The search covers 12 crystals that contain lithium, looking for a mean nearest-neighbour distance of 1.942 Å with a tolerance of 0.040 Å. Each candidate is calculated separately with r2SCAN in VASP. The mean atomic mass of each candidate is already known and listed below.

```
candidate     structure  mean atomic mass (u)
LiGa2Ge         Heusler                 54.75
LiBi             P4/mmm                107.96
LiAg3          P6_3/mmc                 82.64
LiInO2           P4/mmm                 38.44
LiO           rock salt                 11.47
NaLiNb2O6            R3                 31.17
Ba3LiN         P6_3/mmc                 86.59
Li8ICl7           Fm-3m                 26.91
LiScSn     half-Heusler                 56.87
LiScS2             P3m1                 29.00
LiBiSe3            R-3c                 90.57
LiNiO2             R-3m                 24.41
```

Earlier results for crystals that contain lithium show that those with a higher mean atomic mass mostly have a larger mean nearest-neighbour distance, and this guides the choice of candidates.

The first candidate is LiInO2, with a mean nearest-neighbour distance of 2.000 Å. Since the result exceeds the target, the next choice is NaLiNb2O6, whose mean atomic mass of 31.17 u is lower. It yields 1.949 Å. The search therefore ends here, with this crystal as the one sought.